We looked for a crystal among 13 crystals that contain indium whose band gap is 0.99 eV, within 0.07 eV, calculating one candidate at a time using PBE in CP2K 2026.2. Structures were relaxed with PBEsol first, and the properties were then calculated on those fixed structures with a different method.

We already know the mean atomic mass for all candidates, as shown below.

```
candidate  structure  mean atomic mass (u)
KIn9Ni2       P6/mmm                    99
YIn2Cu3O6       C2/m                    50
AlIn4BN6        P3m1                    48
Sc2InC      P6_3/mmc                    54
ScAl2InN4       P3m1                    34
GaInBi2O6         R3                    70
GaInN2          R-3m                    53
InBAsP        Pmn2_1                    58
In4SbAs3          Cm                   101
MnInNiPt       F-43m                   106
AlGaInP3        Imm2                    51
Sc2InN3        P-3m1                    41
In3AsP2           Cc                    80
```

Earlier results for crystals that contain indium show that those with a higher mean atomic mass mostly have a smaller band gap. This guides the choice of the next candidate.

First in line is InBAsP. Its band gap is 0.20 eV. Too low, so we looked for a lower mean atomic mass. The choice is ScAl2InN4, whose mean atomic mass is 34 u, and the result is 1.66 eV. A straight-line estimate through the last two results lands at a mean atomic mass of about 45 u. Since AlIn4BN6, at 48 u, is closest among the rest, it was run next and gave 0.17 eV. The last two results, joined by a straight line, suggest a mean atomic mass of about 40 u. The nearest candidate still available is Sc2InN3 at 41 u. It gives 1.03 eV. This crystal is the one we were looking for, so the search stops here.